Reaching a target mean nearest-neighbour distance in SnO2 (rutile) by varying the shear strain between [001] and [110]

We want the shear strain between [001] and [110] at which SnO2 (rutile) has a mean nearest-neighbour distance of 2.054 Å. A deviation of up to 0.001 Å is acceptable. The calculations use SOGGA in VASP. Runs are available only at 0, +1.5, +3 and +4.5 %.

The starting point is 0 %. There the value is 2.063 Å. The search starts at the edge of the range of settings. That first value is already too high. So every remaining candidate lies on one side. Next comes +1.5 %. The result is 2.062 Å. The value moved toward the target but did not reach it. We continue to +3 %, which gives 2.058 Å. Fitting a straight line to the last two runs gives about +4.5 %. So the next run is at +4.5 %. It gives 2.054 Å. The target was 2.054 Å. This result lies within the tolerance, so we stop after four runs.